### Searching crystals that contain caesium for a chosen volume per atom

We ask which of 13 crystals that contain caesium has a volume per atom of 23.40 Å³, within 0.70 Å³. The volume per atom is calculated with vdW-DF-cx in SIESTA 5.4.2, one candidate at a time.

The known mean atomic mass of each candidate is shown below.

```
candidate                   mean atomic mass (u)
CsRbCl2 (P-3m1)                             72.3
Cs3RbCl4 (Im-3m)                            78.2
Cs3TaO8 (I-42m)                             59.0
Cs2Y2Hg2Se3S3 (Cm)                          98.2
Cs2SnCl6 (Fm-3m)                            66.4
Cs5NaSe3 (P-62m)                           102.7
Cs2AgAsCl6 (Fm-3m)                          66.1
CsNbS3 (cubic perovskite)                   64.4
CsPbCl3 (cubic perovskite)                  89.3
Cs4ZnHgCl8 (Pm)                             77.2
CsSnCl3 (cubic perovskite)                  71.6
CsSnBr3 (cubic perovskite)                  98.3
Cs2InAgCl6 (Fm-3m)                          70.1
```

The choice of candidates is guided by earlier results for crystals that contain caesium, in which a higher mean atomic mass usually came with a larger volume per atom. A first calculation on Cs2Y2Hg2Se3S3 yields 29.25 Å³. Since the value is too high, we move to a crystal with a lower mean atomic mass, namely CsPbCl3 at 89.3 u. Its result is 36.39 Å³. The result for CsPbCl3 moved away from the target, against the rule of thumb, so the mean atomic mass is evidently not all that matters. The search continues. Being above the target, this result leads us to Cs3TaO8, which has a lower mean atomic mass of 59.0 u. The calculation returns 18.70 Å³. A linear estimate from the last two results suggests a mean atomic mass near 67.1 u. The closest remaining candidate is Cs2SnCl6, with 66.4 u, which yields 31.03 Å³. Fitting a straight line to the last two results places the target at a mean atomic mass of about 61.8 u. Among those left, CsNbS3 with 64.4 u comes closest, and the calculation returns 23.49 Å³. The search thus ends with this crystal, which matches the target of 23.40 Å³ within the tolerance. In total it took five runs.